Question for this entry: at which biaxial strain in the (001) plane does the minimum direct gap of AlP (zinc blende) come to 4.231 eV (within 0.030 eV)? I answer it with HSE06@PBE runs in GPAW 26.7.0. I used structures relaxed beforehand with PBEsol. My runs have to be done at one of -1.5, 0, +1.5 and +3 %.

I started at 0 % and got 4.158 eV. Too low. With a single point I cannot tell the direction, so I tried -1.5 % as well and got 4.237 eV. That matches 4.231 eV within tolerance. Done. For exactly 4.231 eV, interpolation between runs gives a setting of about -1.39 %.